To find the share of Zn replaced by Mg that gives Zn3SiO5 (P4/nmm) a density of 3.5 g/cm³ within 0.1 g/cm³, I ran a series of PBE calculations with VASP 6.6.1. I could run the calculations only at the following settings: 0, 33.3, 66.7, 83.3 and 100 %.

The starting point was 33.3 %, where the value came out as 4.4 g/cm³. The result lay above the target, and with only one run the direction was unclear. A run at 0 % gave 5.1 g/cm³. A straight line through the last two runs reaches the target at about 76 %. The nearest available setting is 83.3 %, and it gave 3.5 g/cm³. This falls within the tolerance, and the search was complete.